## Screening of crystals of space group P4/mmm for a target maximum atomic spin moment

Which of 12 crystals of space group P4/mmm has a maximum atomic spin moment of 3.699 μB within 0.090 μB? To answer this, the maximum atomic spin moment was calculated candidate by candidate using PBEsol in FLEUR MaX-R8.1. All crystal structures were relaxed beforehand with LDA.

For each candidate, the density of states near the Fermi level is available from earlier calculations and is given in the following table.

```
candidate,DOS within 0.2 eV of the Fermi level (states/eV per atom)
Fe2CoNi,1.41
Mn6ZnCuN2,0.97
MnZn2Ni,0.61
MnFe2Ni3,1.05
MnAl2Ni,0.44
NbAlCo6,1.22
FeCo2Ni,0.97
Mn6ZnAgN2,0.81
MnFe2Ni,1.72
MnNiAg2,0.55
FeNiPt2,0.85
Mn6ZnAuN2,0.75
```

Among crystals of space group P4/mmm, a higher density of states near the Fermi level has mostly gone with a smaller maximum atomic spin moment in earlier results, and the selection was made accordingly.

For Mn6ZnAgN2, the first candidate, the calculated maximum atomic spin moment is 2.734 μB.

Since the value falls short of the target, MnNiAg2 was taken next because of its lower density of states near the Fermi level of 0.55 states/eV per atom. The result is 3.744 μB.

This crystal meets the criterion, and the search stops here.